Finding the strain along [110] under uniaxial stress that gives AlSb (zinc blende) a chosen volume per atom

We asked at which strain along [110] under uniaxial stress the volume per atom of AlSb (zinc blende) reaches 29.01 Å³, to within 0.02 Å³, and answered this with PBE+D3(BJ) calculations in VASP. The setting can take only the values -1.6, -0.8, 0, +0.8 and +1.6 %, and no other values were available for the calculations.

Starting at 0 %, we obtain 29.17 Å³. Our value is too high. We know that stretching a crystal usually gives it more volume, so the next setting to try is −1.6 %, and it yields 28.94 Å³. The linear estimate based on the last two runs is about −1.11 %. At −0.8 %, the nearest setting available, the result is 29.06 Å³. The target of 29.01 Å³ lies between the results for the neighbouring settings −1.6 % and −0.8 %, but neither result is within the tolerance. The closest is −0.8 %, with 29.06 Å³. A straight line between the two results reaches the target at about −1.13 %.

Each run mentioned in the text appears in the table below, arranged in the order of calculation.

| strain (%) | volume per atom (Å³) |
|---|---|
| 0 | 29.17 |
| −1.6 | 28.94 |
| −0.8 | 29.06 |